Finding the biaxial strain in the (001) plane that gives ZnAl2P2I2 (C2) a desired strain normal to the plane

To find out which biaxial strain in the (001) plane gives ZnAl2P2I2 (C2) a strain normal to the plane of 1.0 %, within 0.2 %, we carry out a series of MACE-MPA-0 calculations in MACE 0.3.16. Calculations are available only at the following settings: -2, -1, +1 and +2 %.

A first calculation at +2 % yields -2.1 %.
The value so far is too low. Since a crystal that is stretched in a plane usually gets thinner across it, the next setting to try is -1 %, which gives 1.1 %.
Since this agrees with 1.0 % within the tolerance, the search is complete after two runs.
Interpolated between the runs, the setting for exactly 1.0 % is about -0.91 %.